**Finding the share of Se replaced by Te that gives Mo4Se3S5 (Pm) the wanted lattice parameter b**

The aim here is to find the share of Se replaced by Te at which Mo4Se3S5 (Pm) has a lattice parameter b of 3.248 Å, within 0.004 Å. The calculations use PBE+D3(BJ) in VASP. Keep in mind that results exist only at 0, 33.3, 66.7 and 100 %.

Starting at 33.3 %, we get 3.222 Å. This is too low. A single run can't tell us which way to move, so the next run is at 66.7 %, giving 3.250 Å.

That is within the tolerance, so the search stops here. Between the runs, an interpolated estimate for exactly 3.248 Å is about 64.3 %.